For AlSb (wurtzite), find the biaxial strain in the (0001) plane that gives an in-plane stress of 1.702 GPa, to within 0.200 GPa. You compute each setting with PBEsol in VASP. Only the settings -1.5, -0.75, +0.75 and +1.5 % are available for runs.

A first calculation at -1.5 % gives -1.869 GPa. So far the result is too low. We know that more stretching needs more tensile stress. This tells us which side to search, and the next run uses +0.75 %, which gives 0.873 GPa.

A linear estimate from the last two runs points to about +1.43 %. You take the closest setting, +1.5 %, and get 1.706 GPa. That meets the target within the tolerance. The search ends here, after three runs.